**The band gap of crystals that contain silicon: a search for a given value**

Calculations with MS2 in GPAW 26.7.0 are performed on one candidate at a time to find which of 12 crystals that contain silicon has a band gap of 4.13 eV, within 0.20 eV. Prior to these calculations, the structures were relaxed with r2SCAN.

For all candidates the mean atomic mass is available beforehand, as given below.

| candidate | mean atomic mass (u) |
|---|---|
| Si5Ge7 (R3) | 54.1 |
| SiGe2SnO8 (C2/m) | 35.0 |
| Si5Ge4Sn3C4 (P3m1) | 52.2 |
| SiSn (R-3m) | 73.4 |
| TiSi2SnO8 (P3m1) | 29.2 |
| TiSiC2 (P3m1) | 25.0 |
| SiSn5 (P3m1) | 103.6 |
| Si7Ge (P3m1) | 33.7 |
| HfSiC2 (P3m1) | 57.6 |
| Ta3SiC4 (P-43m) | 77.4 |
| ZrW3Si8 (Amm2) | 72.3 |
| TiSiO4 (P321) | 23.3 |

For crystals that contain silicon, it is known from earlier results that the band gap is mostly smaller where the mean atomic mass is higher. This relation served as a guide in the search. The first candidate is Ta3SiC4, for which a band gap of 0.00 eV is obtained. The result lies below the target. Accordingly, TiSiO4, whose mean atomic mass of 23.3 u is lower, is calculated next and gives 4.15 eV. This crystal is therefore the one that was sought, and the search was concluded after two runs.